## Screening crystals of space group R3m that contain sulfur for a chosen value of bulk modulus

Among 11 crystals of space group R3m that contain sulfur, I searched for one with a bulk modulus of 37 GPa, to within 2 GPa, calculating candidates one by one with r2SCAN in the unnamed plane-wave code.

Below is the mean nearest-neighbour distance of each candidate, taken from earlier calculations.

```
candidate   mean nearest-neighbour distance (Å)
ZnBe3Te2S2                                2.280
MgGaInS4                                  2.437
Cd3HgTe3S                                 2.672
Sn4Te3S5                                  2.679
Sn4Se3S5                                  2.614
Be3CdSeS3                                 2.180
Sn4TeSeS6                                 2.623
Cu3AgSO                                   1.953
NbVCS                                     2.229
ZnS                                       2.333
ZnBe3SeS3                                 2.159
```

Among crystals of space group R3m that contain sulfur, a larger mean nearest-neighbour distance has mostly gone with a lower bulk modulus in earlier results, so I let that guide which candidate to try.

My first calculation is for MgGaInS4. The result is 74 GPa. The result is too high. Next is Sn4Te3S5, whose mean nearest-neighbour distance is larger at 2.679 Å, and it gives 37 GPa. The result is close enough to 37 GPa, which makes this the crystal I was after.